# Finding the biaxial strain in the (0001) plane for a set in-plane stress in GaBP2 (R3m)

Runs with PET-OMat-S in UPET determine the biaxial strain in the (0001) plane at which GaBP2 (R3m) has an in-plane stress of 1.8 GPa, within 0.3 GPa. Only the settings -1.6, -0.8, +0.8 and +1.6 % are available for this search.

Starting at +1.6 %, the calculation gives 3.3 GPa.

So far the result is too high, and more stretching needs more tensile stress. The next run therefore uses −0.8 % and yields −1.8 GPa.

The last two runs, joined by a straight line, point to about +0.89 %. The search takes +0.8 %, the nearest available, and obtains 1.7 GPa.

This lies within the tolerance, so the search stops here.